The aim is to find the strain along [010] under uniaxial stress at which TaW2O8 (Amm2) has a volume per atom of 12.14 Å³, within 0.01 Å³. Method: PET-OMat-S in UPET. The available settings are -0.8, 0, +0.8 and +1.6 %, and no others can be run.

A run at +1.6 % yields 12.32 Å³. So far the result is too high. Because stretching a crystal usually gives it more volume, the search moves to 0 %, which gives 12.20 Å³. A linear estimate from the last two runs puts the target near −0.80 %. The closest setting, −0.8 %, gives 12.14 Å³. The result lies within the tolerance, so no further run is needed.